The question is which of the 13 crystals of three elements reaches a minimum direct gap of 3.058 eV within 0.100 eV. Each candidate gets its own calculation with WC in GPAW. The geometries come from an earlier relaxation with PBEsol.

The mean atomic mass of each candidate is already known:

| candidate | structure | mean atomic mass (u) |
|---|---|---|
| NaNbO3 | Cmcm | 32.8 |
| Cd5Te4Se | I-4 | 115.1 |
| AlCuO2 | P6_3/mmc | 30.6 |
| NaMgF3 | Pnma | 20.9 |
| TiSi2O6 | C222 | 22.2 |
| ZrSiC2 | R3m | 35.8 |
| NaSbO3 | Cmcm | 38.5 |
| NbAlF8 | Amm2 | 27.2 |
| YTaO4 | I-4m2 | 55.6 |
| AlGa2P3 | I-4m2 | 43.2 |
| ScAlO3 | P6_3/mmc | 24.0 |
| WSnO5 | I4mm | 54.6 |
| ZnPbSe2 | P6_3mc | 107.6 |

For crystals of three elements, earlier results link mean atomic mass and minimum direct gap. A higher mean atomic mass usually comes with a smaller minimum direct gap. The next candidate is chosen on this basis.

ZnPbSe2 goes first and gives 1.297 eV.

That is too low. The next candidate has a lower mean atomic mass. It is YTaO4, at 55.6 u, and it gives 3.030 eV.

This crystal matches the target. The search ends after two runs.